**Picking a crystal from crystals of four elements by its effective electron mass**

This page records a search among 15 crystals of four elements for an effective electron mass of 0.93 mₑ (tolerance 0.03 mₑ). Calculations were done one by one with r2SCAN in VASP. Earlier calculations already give the minimum direct gap for all candidates. Here they are:

```
candidate   structure  minimum direct gap (eV)
CaMgSi2O6        C2/c                      5.9
HfZn4SnO8        P2/m                      2.3
Li2AlInTe4        I-4                      2.3
LuAl2GaO6          R3                      4.8
Sc2CuAgO4       P-6m2                      2.6
LaPb2BiO6         R-3                      2.1
MgBe3Ge4P8         C2                      1.4
CsCdIBr2       P4/mmm                      1.2
Lu2BeP2S        P-6m2                      1.7
Y3BiSe2O4        Amm2                      2.6
ZrHf2TiO8        C222                      3.5
ScInAg2S4      P222_1                      1.8
YScAlN3          Amm2                      0.8
MgCu2SiSe4     Pmn2_1                      1.3
B5SbAs2P2        Imm2                      0.6
```

Earlier results for crystals of four elements show that those with a larger minimum direct gap mostly have a larger effective electron mass. I used this to guide the choice.

The search starts at ZrHf2TiO8, whose effective electron mass is 0.97 mₑ. That is too high, so next is a crystal with a smaller minimum direct gap: Y3BiSe2O4, with 2.6 eV. It gives 0.93 mₑ. This crystal fits the target within the tolerance, and I stopped the search after two runs.